This memo tracks a search on TaVN2 (P-6). The biaxial strain in the (0001) plane is varied until the mean nearest-neighbour distance is 1.988 Å within 0.003 Å. All runs use PET-OMAD-S in UPET. The calculations cover -2, -1, 0, +1 and +2 %. No other settings are available.

We begin at 0 % and get 1.975 Å.
It is known that stretching a crystal usually moves its atoms apart. The value is too low, so +1 % is the next setting. It gives 1.988 Å.
The run at +1 % gives 1.988 Å. This is within tolerance. Done in two runs.